The aim is to find the pressure at which the lattice parameter a of ScAl3O6 (P-3m1) equals 3.14 Å to within 0.01 Å. Calculations were performed with PBE in VASP 6.6.1. Within this data set, the setting takes the values 0, 4, 8 and 12 GPa only.

The search starts at 4 GPa, with a result of 3.12 Å. The value obtained so far is too low, and pressure usually shortens the lattice parameters. The search therefore moved to 0 GPa, where the result is 3.14 Å. This value lies within the tolerance of the target, and the search stops here.